# Tuning the minimum direct gap of Li8SnO6 (R-3) through the biaxial strain in the (10-10) plane

Using PBEsol in VASP 6.6.1, we search for the biaxial strain in the (10-10) plane at which the minimum direct gap of Li8SnO6 (R-3) equals 4.246 eV to within 0.020 eV. In answering this, we are restricted to the settings at which a run can be made, namely -2, -1, 0, +1 and +2 %.

At 0 %, the first calculation gives a value of 4.095 eV.

That lies below the target. With only one run we do not yet know which way to move, so we add a run at -1 %, which yields 4.174 eV.

Fitting a straight line to the last two points, we expect the target at about -1.9 %, so the next run is at -2 %, the nearest available setting. It yields 4.244 eV.

The result therefore lies close enough to the target of 4.246 eV, and we stop after three runs.